The pressure needed for a chosen basal-plane product of resistivity and mean free path in ZrB2 (P6/mmm)

For ZrB2 (P6/mmm), which pressure brings the basal-plane product of resistivity and mean free path to 22.6 ×10⁻¹⁶ Ω m², within 0.1 ×10⁻¹⁶ Ω m²? We calculate it with RPBE, using VASP 6.6.1. The available runs are at 0, 2.5, 5 and 10 GPa only.

The first calculation is at 10 GPa, and it gives 21.8 ×10⁻¹⁶ Ω m². The first run used a setting at the end of the range. Its result was too low. Only settings on one side remain. The next run uses 2.5 GPa. It gives 22.4 ×10⁻¹⁶ Ω m².

Fit a straight line to the last two results and the target lands at roughly 0.0 GPa. At 0 GPa, the nearest setting, we get 22.6 ×10⁻¹⁶ Ω m². That is within the tolerance, so the search stops here.